Among 14 crystals of space group Aem2, one with a formation energy of -0.5386 eV/atom, within 0.0700 eV/atom, is to be found. Candidates are calculated one at a time with PBE in VASP 6.6.1. Known mean nearest-neighbour distance of the candidates, from previous calculations:

| candidate | mean nearest-neighbour distance (Å) |
|---|---|
| La2TeSO2 | 2.437 |
| BaTiSnPbO6 | 2.063 |
| Li3PSeS3 | 2.230 |
| In2CdTe2Se2 | 2.710 |
| MgZnCd2Te4 | 2.761 |
| Zn4TeSe2S | 2.456 |
| Mg2ZnHgTe3Se | 2.659 |
| Al2GaBN4 | 1.735 |
| ZnAl2Se4 | 2.414 |
| Sc2GaBN4 | 1.777 |
| MgZnCdHgTe4 | 2.748 |
| ScAlGaBN4 | 1.754 |
| MgCdHg2Te3S | 2.697 |
| In2CuAgSe4 | 2.504 |

Among crystals of space group Aem2, a larger mean nearest-neighbour distance has mostly gone with a higher formation energy in earlier results. The choice is guided by this. The first candidate is La2TeSO2, with a formation energy of -2.5336 eV/atom. The result is too low, so a crystal with a larger mean nearest-neighbour distance is taken next: MgZnCd2Te4, with 2.761 Å. It gives -0.5545 eV/atom. With this, a crystal matching the target of -0.5386 eV/atom is identified. The search ends here.